We wanted to find the volume per atom at which the pressure of AlN (zinc blende) came to 9.6 GPa, within 2.0 GPa, and answered this with PBE+D4 calculations in VASP. The available settings were 9.792, 10.209, 10.417, 10.426 and 10.626 Å³, and no calculations were made between or beyond them.

The search started with a run at 10.209 Å³, which gave 4.0 GPa. Given a value that was too low, and given that a smaller volume means a higher pressure, the search moved to 9.792 Å³. The calculation returned 13.9 GPa. We found that the target of 9.6 GPa fell between the results for 9.792 Å³ and 10.209 Å³, which were adjacent settings. Neither was within the tolerance. The best available setting was therefore 9.792 Å³, with 13.9 GPa, and a straight line between the two results suggested about 9.973 Å³.